The aim here is to find at which strain along [0001] under uniaxial stress the transverse strain of HfTiCrN3 (P3m1) comes to 0.704 %, within 0.060 %. I answer this with PBEsol calculations in VASP. Calculations can be carried out only at the following settings: -2.4, -1.2, +1.2 and +2.4 %.

I began at +1.2 % and obtained −0.311 %. It is known that a crystal that is stretched in one direction usually shrinks across it. As my value so far was too low, I moved to −1.2 %, where the calculation gave 0.319 %. The last two runs, joined by a straight line, point to about −2.7 %. At −2.4 %, the closest available setting, I obtained 0.673 %. This lies within the tolerance around the target of 0.704 %, so I ended the search after three runs.